Finding the biaxial strain in the (0001) plane that gives ScInN2 (R-3m) a prescribed strain normal to the plane

The question to be answered is at which biaxial strain in the (0001) plane the strain normal to the plane of ScInN2 (R-3m) reaches -0.5 %, within 0.1 %. It is answered by calculations with PBEsol in the unnamed plane-wave code. It is assumed that runs are possible at -1.6, -0.8, +0.8 and +1.6 % and at no other settings.

The search is begun at -0.8 %, where 0.5 % is found. The next setting is fixed by the observation that a crystal that is stretched in a plane usually gets thinner across it. As the present value is too high, the run is made at +1.6 %. It gives -0.9 %. From a linear estimate based on the last two results, the target should be reached near +0.91 %. The run is therefore made at +0.8 %, the closest setting available, and -0.5 % is obtained. The required value, -0.5 %, is reproduced within the tolerance, and the search is concluded.